**Volume per atom of Si2GeSn (R3m) as a function of strain along [0001] under uniaxial stress**

For Si2GeSn (R3m), the strain along [0001] under uniaxial stress is sought at which the volume per atom equals 24.19 Å³ within 0.01 Å³. All runs use PBEsol in SIESTA. Runs exist for -1, -0.5, 0, +0.5 and +1 % only.

The search begins at 0 %, with a result of 24.33 Å³.

So far the result is too high, and stretching a crystal usually gives it more volume. The search therefore moves to −1 %, which gives 24.19 Å³. With that, the result lies within the tolerance, and the search stops after two runs.